### Target volume per atom of SrAlGeH (P3m1) by varying the biaxial strain in the (0001) plane

We searched for the biaxial strain in the (0001) plane that brings the volume per atom of SrAlGeH (P3m1) to 18.97 Å³ within 0.03 Å³, using PBEsol in Quantum ESPRESSO. Runs are available only at -1, 0, +1 and +2 %.

A first calculation at +2 % yields 19.19 Å³. The current value is too high. Stretching a crystal usually gives it more volume, so 0 % is the next choice, and it gives 18.73 Å³. A linear estimate from the last two runs puts the target at about +1.0 %, so we run the closest setting, +1 %, and get 18.96 Å³. The target, 18.97 Å³, is met within tolerance, and the search ends.

The full sequence of runs is given below.

| strain (%) | volume per atom (Å³) |
|---|---|
| 2 | 19.19 |
| 0 | 18.73 |
| 1 | 18.96 |